Search among crystals that contain silicon for a crystal with a given minimum direct gap

Calculations with AM05 in ABINIT 10.8.3 were run on one candidate at a time to find which of 12 crystals that contain silicon had a minimum direct gap of 4.3 eV, within 0.2 eV. The geometries had been relaxed with a different method, PBE, prior to these calculations. For each candidate, the mean atomic mass was known beforehand:

| candidate | mean atomic mass (u) |
|---|---|
| Sr2SiCO6 (R32) | 31.13 |
| TiSiO4 (F-43m) | 23.32 |
| SiO2 (rutile) | 20.03 |
| SiO2 (P6_222) | 20.03 |
| CrSi2 (P6_422) | 36.06 |
| Li6WSiO8 (Pm) | 23.85 |
| Si3N4 (P6_3/m) | 20.04 |
| Si9Pb (I-4) | 46.00 |
| Si9Ge (I-4) | 32.54 |
| Si9Sn (I-4) | 37.15 |
| SnSiO4 (Cmmm) | 35.13 |
| Si3SnO8 (Cmmm) | 27.58 |

For crystals that contain silicon, earlier results indicated that minimum direct gap mostly fell as mean atomic mass rose, with a higher mean atomic mass giving a smaller minimum direct gap. Candidates were chosen accordingly.

For the first candidate, SiO2 (rutile), the calculated minimum direct gap was 5.0 eV.

Being too high, the value called for a crystal with a higher mean atomic mass. TiSiO4, at 23.32 u, was chosen and gave 4.2 eV.

This crystal met the tolerance, and the search ended with it. In total, two runs were made.